Identifying a crystal among crystals of space group I4/mmm with a required electron mean free path at 300 K

The aim is to find, among 9 crystals of space group I4/mmm, a crystal whose electron mean free path at 300 K is 7.96 nm to within 1.00 nm. Candidates are calculated one after another using r2SCAN in the unnamed plane-wave code.

Previous calculations give the following Fermi velocities for the candidates.

| candidate | mean Fermi velocity (×10⁵ m/s) |
|---|---|
| InAg3 | 13.4 |
| Pt3W | 4.5 |
| Ni3Sn | 4.1 |
| CuAg3 | 13.0 |
| Cu3Si | 9.5 |
| AuPt3 | 3.2 |
| Cu3Ag | 11.5 |
| V2In | 3.8 |
| NbW2 | 8.4 |

The selection is guided by a trend seen in earlier results for crystals of space group I4/mmm: those with a higher Fermi velocity tend to have a longer electron mean free path at 300 K.

Calculation begins with NbW2, which gives 27.96 nm. Since the value exceeds the target, the next candidate has a lower Fermi velocity. This is AuPt3 (3.2 ×10⁵ m/s), which yields 7.03 nm. This candidate satisfies the target within the tolerance, which completes the search after two runs.